Surface energy across films that contain cadmium: search for a target value

Among 13 films that contain cadmium, we look for a surface energy of 0.803 J/m², to within 0.020 J/m², running Stillinger-Weber in LAMMPS for one candidate after another.

From earlier calculations, each candidate has a known mean nearest-neighbour distance:

| candidate | crystal structure | film | mean nearest-neighbour distance (Å) |
|---|---|---|---|
| ZnCd2TeSe2(11-20) | P3m1 | 8.8 Å | 2.57 |
| CdHg2Se2S(100) | Cmc2_1 | 19.2 Å | 2.57 |
| CdTe(110) | zinc blende | 11.7 Å | 2.82 |
| ZnCd2Se3(100) | I-4m2 | 8.5 Å | 2.54 |
| Cd3Hg2Se5(100) | I-4m2 | 8.7 Å | 2.62 |
| Cd4SeS3(11-20) | P3m1 | 10.6 Å | 2.54 |
| CdHgS2(100) | Pmn2_1 | 8.5 Å | 2.53 |
| Zn4CdSe4S(100) | Imm2 | 8.0 Å | 2.43 |
| CdS(110) | zinc blende | 14.6 Å | 2.53 |
| Cd6TeS5(100) | C2 | 6.3 Å | 2.55 |
| Cd3HgTe3Se(11-20) | R3m | 11.3 Å | 2.73 |
| Zn3CdHgS5(11-20) | R3m | 7.8 Å | 2.39 |
| Zn3Cd3TeSe3S2(10-10) | P31m | 12.6 Å | 2.46 |

The choice is guided by earlier results for films that contain cadmium: where the mean nearest-neighbour distance is larger, the surface energy is mostly lower. A first calculation, for Cd3Hg2Se5(100), returns 0.680 J/m². That is too low, so a crystal with a smaller mean nearest-neighbour distance is next: CdHgS2(100), whose mean nearest-neighbour distance is 2.53 Å. It gives 0.790 J/m². This crystal is the one sought, matching 0.803 J/m². The search ends after two runs.